**The band gap of Cd4HgTe5 (I-4) as a function of thickness of a film with (100) faces**

The aim was to find the thickness of a film with (100) faces at which Cd4HgTe5 (I-4) has a band gap of 1.806 eV, to within 0.050 eV, using RPBE calculations in GPAW 26.7.0. Before the calculations, the structures were relaxed with a different method, PBEsol. Calculations are available only at 5.1, 10.3, 15.4 and 20.5 Å, so the answer is limited to these settings.

At 15.4 Å, the starting point, the result is 0.844 eV.

As the result is too low and the direction is not yet known, a second run at 20.5 Å followed, giving 0.729 eV.

That step went the wrong way, so we moved to 10.3 Å, on the other side, which gives 1.065 eV.

The change was in the right direction but too small, and the next run, at 5.1 Å, goes further. It gives 1.803 eV.

The target, 1.806 eV, is thus reached within the tolerance after four runs, and the search ends.